**Tuning the minimum direct gap of InS (single layer) through the biaxial strain in its plane**

For InS (single layer), where does the minimum direct gap hit 2.137 eV, to within 0.008 eV, as we vary the biaxial strain in its plane? We find out with PW91 in SIESTA. Keep in mind, though, that runs are possible at -1, -0.5, 0, +0.5 and +1 % and nowhere in between.

The first run is at 0 %, and it comes out at 2.119 eV.

The value falls short, and with only one point we don't know which way to go. A second run at -0.5 % gives 2.160 eV.

Neither neighbouring setting does the job. The result for -0.5 % and the one for 0 % bracket the target of 2.137 eV, but both are outside the tolerance, so the search stops without a match. The nearer one is 0 %, at 2.119 eV, and interpolating linearly between them puts the target at about -0.22 %.